Goal: find, among 14 crystals of space group P6/mmm, a crystal whose volume per atom is 21.00 Å³ within 0.70 Å³. Calculations use PBEsol in the unnamed code, one candidate at a time.

The mean atomic mass of each candidate is already known and is listed below.

| candidate | mean atomic mass (u) |
|---|---|
| Lu | 175.0 |
| ScSi2 | 33.7 |
| YRu3Si2 | 74.7 |
| Co | 58.9 |
| YN2 | 39.0 |
| Li3N | 8.7 |
| Sr | 87.6 |
| Te | 127.6 |
| Rh | 102.9 |
| YGa2 | 76.1 |
| Ru | 101.1 |
| LaCo5 | 72.3 |
| Ge | 72.6 |
| CaNi5 | 55.6 |

Previous data on crystals of space group P6/mmm link a higher mean atomic mass to a larger volume per atom in most cases, and that steers which candidate comes next.

1. The search starts with Ru, whose volume per atom comes out at 13.64 Å³.
2. With the value too low, Te comes next for its higher mean atomic mass of 127.6 u, and it gives 27.46 Å³.
3. The linear estimate from the last two results is a mean atomic mass of about 115.2 u. Of the crystals left, Rh, at 102.9 u, is nearest, and it gives 13.89 Å³.

No crystal found for the target of 21.00 Å³. According to the guiding rule and the results collected, a suitable crystal would have its mean atomic mass somewhere from 102.9 u to 127.6 u. None of the remaining untried candidates has a mean atomic mass in that window. Closest was Te, at 27.46 Å³.